Finding a wanted minimum direct gap among crystals of two elements

Question: which of 15 crystals of two elements has a minimum direct gap of 9.6 eV, within 0.2 eV? The minimum direct gap is calculated with TASK in VASP, one candidate at a time. Structures come from an earlier relaxation with r2SCAN.

The mean atomic mass of each candidate is already known:

```
candidate     structure  mean atomic mass (u)
CN                 Pnnm                 13.01
Si5Ge              P3m1                 35.51
MgSe          rock salt                 51.64
Mg2Ge      antifluorite                 40.41
SnS                Pnma                 75.38
YN             P6_3/mmc                 51.46
AlAs        zinc blende                 50.95
InN            wurtzite                 64.41
YN            rock salt                 51.46
HfS2              Fd-3m                 80.87
CdTe        zinc blende                120.00
Ga2Se3             Imm2                 75.27
ZrO2           P4_2/nmc                 41.07
ZnSe          NiAs type                 72.18
BeO            P4_2/mnm                 12.51
```

Among crystals of two elements, those whose mean atomic mass is higher have mostly shown a smaller minimum direct gap in earlier results. The search uses this as a guide.

MgSe comes first. Its minimum direct gap is 5.0 eV. To go up, the next choice is BeO, whose mean atomic mass of 12.51 u is lower. It gives 9.6 eV. That matches the target of 9.6 eV, so this is the crystal sought, found after two runs.